Which of 16 crystals of space group P4/mmm has a transverse speed of sound of 3.38 km/s, within 0.10 km/s? We calculate the transverse speed of sound one candidate at a time with MACE-MPA-0 in MACE. Previously calculated mean nearest-neighbour distances of the candidates are given below.

```
candidate   mean nearest-neighbour distance (Å)
TaCrC2                                    2.154
SrHfAl2O6                                 1.994
La3Al2RuO9                                2.065
Sr2TiIrO6                                 2.136
Mn2NiAg                                   2.611
TiAlCu2                                   2.601
TiCrC2                                    2.083
Mg2ZrHfO6                                 2.168
Sr2NbAlO6                                 2.108
ZrAl2PbO6                                 2.006
ZrTaSi2                                   2.614
AgPd2Sn                                   2.842
Co2NiPt                                   2.573
Pb2SeS                                    3.063
BaEuO2                                    2.692
Fe3Pd4Pt                                  2.719
```

Among crystals of space group P4/mmm, a larger mean nearest-neighbour distance has mostly gone with a lower transverse speed of sound in earlier results, and this guides the search.

For BaEuO2, the first candidate, the transverse speed of sound is 2.58 km/s. The value is too low. Co2NiPt, with a smaller mean nearest-neighbour distance (2.573 Å), gives 3.04 km/s. Too low. A smaller mean nearest-neighbour distance is needed, so Mg2ZrHfO6 (mean nearest-neighbour distance 2.168 Å) is calculated, giving 3.35 km/s. This crystal meets the target of 3.38 km/s, ending the search after three runs.